**Screening crystals that contain lutetium for a target entropy at 298 K**

This search covers 14 crystals that contain lutetium, and the aim is an entropy at 298 K of 15.64 J/(K·mol of atoms) within 1.00 J/(K·mol of atoms). Candidates are calculated one by one with PET-OMAD-S in UPET 0.3.1.

Each candidate's volume per atom, known from earlier calculations, appears in the following table.

```
candidate,structure,volume per atom (Å³)
LuY2B6,R-3m,11.5
LuScP2O8,I-4m2,11.0
LuPtSb,half-Heusler,22.5
LuTiRu2,Heusler,15.8
Lu3YNi4Sb4,P-43m,20.1
LuTiN2,P4/mmm,10.9
LuHf2B6,R-3m,10.0
LuBi2BrO4,P4/mmm,16.9
LuRh3B,Pm-3m,14.0
Lu3TlC,Pm-3m,21.1
LuH2,fluorite,10.2
LuPd3,Cu3Au type,16.3
LuY3Ni4Sb4,P-43m,20.4
LuBSe3,R-3c,23.7
```

Earlier results for crystals that contain lutetium show that those with a larger volume per atom mostly have a higher entropy at 298 K, and this guides the choice.

A first calculation, for LuPtSb, yields an entropy at 298 K of 40.98 J/(K·mol of atoms). Since the result is above the target, the next candidate has a smaller volume per atom. The choice is LuTiN2 (10.9 Å³), which gives 19.25 J/(K·mol of atoms). The value lies above the target, so the search turns to a smaller volume per atom and takes LuHf2B6, at 10.0 Å³. This gives 16.03 J/(K·mol of atoms). Here the search stops, since this crystal meets the target within the tolerance.